### Selecting from films that contain gallium by surface energy

The workflow calculates the surface energy of 12 films that contain gallium, one at a time. It stops when a result lies within 0.050 J/m² of 0.527 J/m². The calculations use PBE in Quantum ESPRESSO 7.5. For each candidate, the mean nearest-neighbour distance is already known from earlier calculations. The table shows these values.

```
candidate           crystal structure    film  mean nearest-neighbour distance (Å)
AlGa2In2P5(11-20)                 R3m   4.0 Å                                 2.37
GaInSe2(110)                   P4/mmm   8.6 Å                                 2.84
AlGa3Sb2As2(11-20)               P3m1   4.2 Å                                 2.48
Ga2In3P5(100)                   I-4m2   4.1 Å                                 2.41
Ga2AsP(110)                    Pmc2_1   3.4 Å                                 2.35
GaN(10-10)                   wurtzite  11.2 Å                                 1.91
Ga2BiSb(11-20)                    R3m   4.5 Å                                 2.68
GaBiO3(001)                      C2/m  13.8 Å                                 2.05
GaCo(110)                   CsCl type  12.2 Å                                 2.46
Al2GaInP4(010)                     Cm   6.0 Å                                 2.38
GaInO3(100)                      C2/m  12.9 Å                                 1.93
GaAlN2(010)                    Pmc2_1  11.0 Å                                 1.88
```

The choice of candidates is guided by earlier results for films that contain gallium. In these, the surface energy is mostly lower when the mean nearest-neighbour distance is larger.

The search starts with GaN(10-10). The result is 1.556 J/m². Since the value is too high, the next crystal needs a larger mean nearest-neighbour distance. AlGa3Sb2As2(11-20) has a mean nearest-neighbour distance of 2.48 Å. Its calculated value is 0.361 J/m². The last two results define a straight line in mean nearest-neighbour distance. This line meets the target near 2.40 Å. Ga2In3P5(100) is nearest to that, at 2.41 Å, and gives 0.494 J/m². This crystal is the one that was looked for. The search ends here.